Target: a Fermi velocity of 3.079 ×10⁵ m/s for HfTiC (R3m), within 0.004 ×10⁵ m/s. Setting varied: biaxial strain in the (10-10) plane. Method: PBE in CP2K. Values are available at 0, +0.5, +1 and +1.5 %. Other settings have no entries.

We start at 0 %. This gives 3.137 ×10⁵ m/s. The first result, from an end setting, was too high. Settings on one side are all that is left. We try +1 % next. The result is 3.078 ×10⁵ m/s. The target is met within the tolerance. The search ends after two runs. The runs can be interpolated. This puts exactly 3.079 ×10⁵ m/s at about +0.983 %.